We search 13 crystals of space group R3 that contain selenium for one with a formation energy of −0.52 eV/atom, within 0.03 eV/atom, computing candidates one by one with rev-vdW-DF2 in VASP 6.6.1.

Earlier calculations give the mean nearest-neighbour distance of each candidate, listed below.

```json
[
  {"candidate": "Pt3Te4Se2", "mean nearest-neighbour distance (Å)": 2.643},
  {"candidate": "Co2P2Se3S3", "mean nearest-neighbour distance (Å)": 2.239},
  {"candidate": "Mn2P2Se3S3", "mean nearest-neighbour distance (Å)": 2.223},
  {"candidate": "PtMoSnSe6", "mean nearest-neighbour distance (Å)": 2.562},
  {"candidate": "Ni2Bi2Se3S3", "mean nearest-neighbour distance (Å)": 2.431},
  {"candidate": "ZrPtSnSe6", "mean nearest-neighbour distance (Å)": 2.588},
  {"candidate": "Ni2Sb2Se3S3", "mean nearest-neighbour distance (Å)": 2.442},
  {"candidate": "ZrTiPtSe6", "mean nearest-neighbour distance (Å)": 2.578},
  {"candidate": "Hf3Se5S", "mean nearest-neighbour distance (Å)": 2.614},
  {"candidate": "ZrPtMoSe6", "mean nearest-neighbour distance (Å)": 2.577},
  {"candidate": "Ni2P2Se3S3", "mean nearest-neighbour distance (Å)": 2.200},
  {"candidate": "ZrHfPtSe6", "mean nearest-neighbour distance (Å)": 2.602},
  {"candidate": "HfPtMoSe6", "mean nearest-neighbour distance (Å)": 2.569}
]
```

The choice is guided by earlier results for crystals of space group R3 that contain selenium: where the mean nearest-neighbour distance is larger, the formation energy is mostly lower.

The first candidate is Ni2Bi2Se3S3, with a formation energy of −0.27 eV/atom. Too high. Moving to a larger mean nearest-neighbour distance, we try HfPtMoSe6 (2.569 Å) and get −0.58 eV/atom. A straight line through the last two results puts the target at a mean nearest-neighbour distance of about 2.542 Å. Of the candidates left, PtMoSnSe6 comes nearest with 2.562 Å, and it gives −0.33 eV/atom. After three runs, no untried candidate has a mean nearest-neighbour distance between 2.562 Å and 2.569 Å, which is the range where the results and the search rule place the wanted crystal. Closest was HfPtMoSe6, with −0.58 eV/atom.